Among 13 crystals that contain oxygen, one with a band gap of 1.28 eV (within 0.20 eV) is sought. Candidates are calculated one after the other with PBEsol in GPAW.

Values of formation energy known from earlier calculations are listed below for each candidate:

| candidate | structure | formation energy (eV/atom) |
|---|---|---|
| Sr2VSbO6 | P4/mmm | -2.399 |
| HfSiO4 | C2/c | -2.922 |
| LaVPb2O6 | Pmm2 | -2.073 |
| YTaO4 | P2/c | -3.335 |
| LaAgSeO | P3m1 | -1.651 |
| MgSc2O4 | spinel | -3.354 |
| La5AlO9 | P3m1 | -3.175 |
| V2Cd2O7 | C2/m | -1.936 |
| AlInO3 | Cm | -2.194 |
| Ba2GePbO6 | P4/mmm | -1.969 |
| SrCaZrSnO6 | P4/mmm | -2.758 |
| NaSrHfNbO6 | F-43m | -2.976 |
| ZnAl4CdO8 | Cm | -2.409 |

Earlier results for crystals that contain oxygen indicate that those with a higher formation energy mostly have a smaller band gap, and the choice was guided by this.

1. For ZnAl4CdO8, taken as the first candidate, 1.99 eV is obtained.
2. The value is too high. A candidate with a higher formation energy, LaVPb2O6 at -2.073 eV/atom, was calculated next and yields 1.32 eV.

The result lies within tolerance, so this is the crystal being searched for.